This section asks which of 14 crystals that contain tin reaches an effective hole mass of 0.527 mₑ, to within 0.100 mₑ. Candidates are calculated one by one with PBEsol in GPAW 26.7.0. Each crystal structure had first been relaxed using PBE. For each candidate, the band gap is available from earlier calculations. The table that follows gives these values.

| candidate | band gap (eV) |
|---|---|
| Li2Cu2SnS4 (I-42m) | 0.3 |
| SnSiO4 (P6_3) | 2.9 |
| Ge6SnTe6Se (Cm) | 0.4 |
| Si7Sn (I-42m) | 0.4 |
| Ti2SnPbO6 (P4mm) | 1.1 |
| Si2GeSnO8 (P2/m) | 2.1 |
| HfSi2SnO8 (Cm) | 2.6 |
| Si3SnO8 (Immm) | 3.2 |
| Hf2SiSnO8 (Immm) | 1.9 |
| TiSnPb2O6 (I4mm) | 2.1 |
| BaSnO2 (R3m) | 1.7 |
| SrTi2SnO6 (Amm2) | 1.8 |
| GeSnPb2Cl8 (Pm) | 2.8 |
| CsSnI3 (P4/mbm) | 0.6 |

Among crystals that contain tin, a larger band gap mostly goes with a larger effective hole mass, as earlier results show. The search uses this to choose the next candidate.

The first candidate, HfSi2SnO8, gives 3.785 mₑ. Since the result lies above the target, a crystal with a smaller band gap is taken next: Li2Cu2SnS4, at 0.3 eV, which gives 0.234 mₑ. Since the result is too low, CsSnI3 is chosen next for its larger band gap of 0.6 eV. It yields 0.086 mₑ. With CsSnI3, the search moved away from the target despite the rule of thumb. The band gap is only part of the picture. A result that is too low calls for a larger band gap. The candidate Ti2SnPbO6 has 1.1 eV. It yields 0.567 mₑ. The target was 0.527 mₑ, and this result lies within the tolerance. This crystal is therefore the one that was sought.